We want to find the share of P replaced by As at which Fe2P (P-62m) has a density of 7.30 g/cm³, give or take 0.08 g/cm³. To find it, we run PBE calculations in VASP 6.6.1. The available settings are limited to 0, 33.3, 66.7 and 100 %.

Starting at 33.3 %, the result is 7.52 g/cm³.

That is too high, and a single run doesn't tell us which way to go, so a second run is made at 0 %. It gives 7.11 g/cm³. The search ends without a match. The target of 7.30 g/cm³ falls between the results of the neighbouring settings 0 % and 33.3 %, yet both miss it by more than the tolerance. Of the two, 0 % comes closest with 7.11 g/cm³. Drawing a straight line between them puts the target at about 15 %.